Calculations with r2SCAN+rVV10 in VASP were used to determine at which biaxial strain in the (110) plane the band gap of AgGaS2 (I-42d) came to 1.613 eV, within 0.010 eV. These calculations were based on structures that had earlier been relaxed with HSE06. Only the settings -3, -1.5, 0, +1.5 and +3 % were available for the runs.

A first run was made at 0 % and gave 1.485 eV. The value was too low. Since one run alone did not show which way to go, a second run followed at +3 %, giving 1.373 eV. A straight line through the last two runs reached the target at about -3.4 %. The nearest available setting was -3 %, which gave 1.606 eV. This met the target within the tolerance, which concluded the search.